To find the pressure that brings the mean nearest-neighbour distance of ScAl3B2N6 (P3m1) to 1.7432 Å (within 0.0020 Å), I ran a series of PBE calculations in Quantum ESPRESSO 7.5. I can only run the calculations at 0, 4, 8 and 16 GPa, so the answer has to come from one of those settings.

My first run was at 0 GPa, which gives 1.7521 Å. So far the value is too high. We know that pressure usually brings the atoms closer together, so the next setting I tried was 8 GPa. It gave 1.7335 Å. Fitting a straight line to the last two points puts the target near 3.8 GPa, so I ran the closest available setting, 4 GPa, and got 1.7425 Å. That meets the target within the tolerance, after three runs.